A target longitudinal speed of sound among crystals of three elements

To find a crystal with a longitudinal speed of sound of 4.7 km/s, within 0.2 km/s, among 11 crystals of three elements, we calculate the longitudinal speed of sound of the candidates one by one, with PBEsol in Quantum ESPRESSO 7.5. The table below lists the known mean atomic mass of each candidate.

<table>
<tr><th>candidate</th><th>mean atomic mass (u)</th></tr>
<tr><td>HfPtSi (Pnma)</td><td>133.9</td></tr>
<tr><td>MgScB4 (Pmmm)</td><td>18.8</td></tr>
<tr><td>SiGeO4 (I4_1md)</td><td>27.5</td></tr>
<tr><td>GeSiC2 (P-4m2)</td><td>31.2</td></tr>
<tr><td>ScGa5N6 (P-4m2)</td><td>39.8</td></tr>
<tr><td>TiRu6W (P4/mmm)</td><td>104.8</td></tr>
<tr><td>Ga2InN3 (P3m1)</td><td>49.4</td></tr>
<tr><td>HgAl2Se4 (I-4)</td><td>81.5</td></tr>
<tr><td>GaAl3As4 (P-43m)</td><td>56.3</td></tr>
<tr><td>BaMg2As2 (P-3m1)</td><td>67.2</td></tr>
<tr><td>AlGa3P4 (P-4m2)</td><td>45.0</td></tr>
</table>

Earlier results for crystals of three elements show that those with a higher mean atomic mass mostly have a lower longitudinal speed of sound, and this guides the choice.

First we calculate GeSiC2 and obtain 9.6 km/s. The result exceeds the target. Next comes HgAl2Se4, with a higher mean atomic mass of 81.5 u, and it gives 3.4 km/s. A straight line through the last two results puts the target at a mean atomic mass of about 71.0 u. Of the remaining candidates, BaMg2As2 comes nearest (67.2 u), and it gives 4.8 km/s. The search is complete after three runs, since this crystal meets the requirement.